The task is to find the share of F replaced by Cl at which the lattice parameter a of RbF (rock salt) reaches 5.8171 Å, within 0.0700 Å. We answer it with PBE+D3 calculations in SIESTA. Calculations are available only at 0, 25, 50 and 75 %, so the answer has to be chosen from among these settings.

Starting at 50 %, the result is 6.2953 Å. The value is above the target, but one run alone does not show the direction, so we try 75 % next and obtain 6.5109 Å. The value moved away from the target. A run on the other side, at 25 %, gives 6.0445 Å. A linear estimate based on the last two runs gives about 1 %. The nearest possible setting, 0 %, yields 5.6942 Å. Since no further setting lies between 0 % and 25 %, and neither of their results is within the tolerance of the target, no setting satisfies the condition. The closest is 0 %, which gives 5.6942 Å. Linear interpolation between the two results suggests that 5.8171 Å would be met at about 9 %.